## Target strain normal to the plane of Si5Ge9 (R3m) and the corresponding biaxial strain in the (0001) plane

The aim is to establish, by Tersoff calculations in LAMMPS, the biaxial strain in the (0001) plane at which the strain normal to the plane of Si5Ge9 (R3m) equals -0.360 % to within 0.070 %. Only the settings -1.6, -0.8, +0.8 and +1.6 % are available for calculation.

At -1.6 % the result is 0.726 %. It is known that a crystal that is stretched in a plane usually gets thinner across it. As the present value is too high, the next run uses +0.8 %, which returns -0.333 %. That is close enough to the target, and the search stops at this point.